Our goal here is a density of 10.61 g/cm³ for HfTaPb2O6 (P4/mmm), within 0.02 g/cm³. We vary the biaxial strain in the (001) plane and calculate each setting with PET-OMAD-S in UPET 0.3.1. Here the calculations cover -1, -0.5, 0, +0.5 and +1 % and no other settings.

The first run, at 0 %, gives 10.68 g/cm³.

Right now we are too high. Here the physics helps: stretching a crystal usually lowers its density. That points us to +0.5 %, which gives 10.61 g/cm³.

This one lands close enough to 10.61 g/cm³, inside the tolerance, and the search ends.